# Searching crystals that contain silicon for a chosen band gap

The goal was to find, among 15 crystals that contain silicon, a crystal with a band gap of 1.1 eV, give or take 0.2 eV. Candidates were calculated one by one with HSEsol in VASP. All crystal structures had been relaxed beforehand using PBEsol. Before the search, the mean atomic mass was on hand for all candidates:

| candidate | mean atomic mass (u) |
|---|---|
| ZrSi5Ge6 (P3m1) | 55.6 |
| SiSe2 (Pa-3) | 62.0 |
| SiGe15 (Pm) | 69.8 |
| SiGe7 (P3m1) | 67.1 |
| Si2Ge (C2/m) | 42.9 |
| Si3PbC4 (P3m1) | 42.4 |
| Si3Ge3N8 (Pm) | 29.6 |
| Si2N2O (Cmc2_1) | 20.0 |
| NaAlSi2O6 (C2/c) | 20.2 |
| Mg2SiSnN4 (Pc) | 31.4 |
| CaZnSi2O6 (C2/c) | 25.8 |
| Sc2SiGeO7 (Cm) | 27.5 |
| CaCoSi2O6 (C2/c) | 25.1 |
| SiGeO4 (P-42_1m) | 27.5 |
| Si4GePbN8 (Pm) | 36.0 |

This rule held for crystals that contain silicon in earlier results: those with a higher mean atomic mass mostly had a smaller band gap. It shaped the order of the search.

The calculation for Si2N2O, the first candidate, gave 6.5 eV. Too high, and the search moved to a higher mean atomic mass, choosing ZrSi5Ge6 (55.6 u), which gave 0.5 eV. That was too low, so the next candidate had a lower mean atomic mass: Si3PbC4, with 42.4 u. It gave 1.2 eV. This crystal met the target, and the search ended there.